Among 15 crystals that contain barium, a crystal with a maximum zone-centre phonon frequency without LO shift of 359.69 cm⁻¹, within 20.00 cm⁻¹, is sought. Each maximum zone-centre phonon frequency without LO shift comes from a PBEsol calculation in GPAW, done one candidate after another.

For the candidates, earlier calculations provide the mean nearest-neighbour distance listed here.

| candidate | structure | mean nearest-neighbour distance (Å) |
|---|---|---|
| BaCu2O2 | I4/mmm | 2.324 |
| BaMnF6 | Fm-3m | 1.910 |
| Ba2TiPbO6 | Fm-3m | 2.174 |
| BaTiO3 | cubic perovskite | 2.156 |
| BaMoSe4 | I4_1/a | 2.478 |
| BaSrZr2O6 | Amm2 | 2.207 |
| Ba2SrSO6 | Fm-3m | 2.007 |
| BaMg2P2 | P-3m1 | 2.749 |
| BaAl2 | cubic Laves | 3.148 |
| Ba2ZrPbO6 | I4/m | 2.231 |
| BaAl4 | I4/mmm | 2.841 |
| Ba2ScTaO6 | Pmm2 | 2.158 |
| BaS | rock salt | 3.175 |
| Ba3GeS4 | Pm-3m | 3.089 |
| BaMgSe2 | R-3m | 2.927 |

Among crystals that contain barium, a larger mean nearest-neighbour distance has mostly gone with a lower maximum zone-centre phonon frequency without LO shift in earlier results. The search uses this as a guide. Starting with Ba2TiPbO6, the maximum zone-centre phonon frequency without LO shift comes out as 729.42 cm⁻¹. Since the result is too high, BaMgSe2 is chosen for its larger mean nearest-neighbour distance (2.927 Å). It gives 234.62 cm⁻¹. Drawing a straight line through the last two results points to a mean nearest-neighbour distance of about 2.737 Å. BaMg2P2, with 2.749 Å, is nearest among those left and gives 301.79 cm⁻¹. The last two results, joined by a straight line, suggest a mean nearest-neighbour distance near 2.596 Å. Next is BaMoSe4 (2.478 Å), the closest remaining, with 351.98 cm⁻¹. With the target of 359.69 cm⁻¹ met within the tolerance, this crystal is the one that was looked for.